**Which of the crystals that contain gallium has the wanted maximum zone-centre phonon frequency without LO shift?**

Using MACE-MPA-0+D3(BJ) in MACE 0.3.16, we calculate the maximum zone-centre phonon frequency without LO shift of 12 crystals that contain gallium one at a time until one comes to 612.9 cm⁻¹, within 20.0 cm⁻¹. Before starting, we gather the mean nearest-neighbour distances of the candidates from earlier calculations, as shown in the table below.

| candidate | structure | mean nearest-neighbour distance (Å) |
|---|---|---|
| GaCuBr4 | P2/m | 2.57 |
| Lu2GaInO6 | P-3m1 | 2.14 |
| Sc5GaN6 | P-6m2 | 2.11 |
| GdAl2GaO6 | R3 | 1.94 |
| YGaIn2O6 | R3 | 2.07 |
| GaIn3Se4 | Pm | 2.60 |
| LaGaBi2O6 | R3 | 2.13 |
| Al2GaIn2As5 | Cm | 2.48 |
| GaIn3P4 | P-4m2 | 2.50 |
| AlGaB2N4 | P-6m2 | 1.66 |
| GdGa3O6 | Cm | 1.91 |
| Ga2TeSe | Cm | 2.49 |

To choose the next candidate, we rely on a trend seen in earlier results for crystals that contain gallium: a larger mean nearest-neighbour distance mostly comes with a lower maximum zone-centre phonon frequency without LO shift.

GaIn3P4 goes first, with a maximum zone-centre phonon frequency without LO shift of 347.5 cm⁻¹. Too low, so we move to a smaller mean nearest-neighbour distance and try LaGaBi2O6 (2.13 Å). Its result is 572.8 cm⁻¹. A linear estimate from the last two results places the target near a mean nearest-neighbour distance of 2.06 Å. The closest remaining candidate is YGaIn2O6, at 2.07 Å, which gives 602.2 cm⁻¹. With this result inside the tolerance, the search has found its crystal after three runs.